The aim is to find the strain along [010] under uniaxial stress that brings the volume per atom of WMo (Amm2) to 15.436 Å³ with a tolerance of 0.010 Å³. Calculations are carried out at the PBEsol level in VASP 6.6.1. The settings considered here are limited to -1.5, -0.75, 0, +0.75 and +1.5 %.

The search begins at 0 %, where the value is 15.540 Å³.

The present value is too high. Because stretching a crystal usually gives it more volume, the appropriate next setting is -0.75 %, and this yields 15.487 Å³.

A linear estimate from the two latest runs gives approximately -1.47 %. Running at the nearest available setting, -1.5 %, yields 15.435 Å³.

Agreement with 15.436 Å³ is thus achieved within the tolerance, concluding the search after three runs.